Goal: a volume per atom of 13.47 Å³ (tolerance 0.01 Å³) for LiLaSb2O7 (I-4m2), by adjusting the biaxial strain in the (001) plane. Method: PET-OMat-S+D3(BJ) in UPET. Only the settings -4.5, -3, -1.5 and 0 % are open to me for calculations.

Starting point: -4.5 %, result 13.40 Å³.

So far the result is too low. It is known that stretching a crystal usually gives it more volume. On that basis I continued with -1.5 %, which gave 13.57 Å³.

The linear estimate from the two latest runs is -3.3 %. Taking the nearest setting, -3 %, I obtained 13.47 Å³.

The result lies within the tolerance of the target, so no further runs are needed.